The transverse strain of HfOsSi (P-62m) depends on the strain along [11-20] under uniaxial stress. Target: -0.52 %, tolerance 0.06 %. Each run is an r2SCAN calculation in the unnamed plane-wave code. Results can be obtained only for -2.4, -1.2, +1.2 and +2.4 %.

First run, at +2.4 %: -0.67 %. The last result was too low. The next step follows because a crystal that is stretched in one direction usually shrinks across it. It is -1.2 %, which gives 0.37 %. Bracket: -1.2 % to +2.4 %. Next setting inside the bracket: +1.2 %. Result: -0.35 %. The search ends without a match. +1.2 % and +2.4 % are neighbours, and their results bracket -0.52 %. Both miss the tolerance. The closest is +2.4 % at -0.67 %. Linear interpolation puts the target near +1.8 %.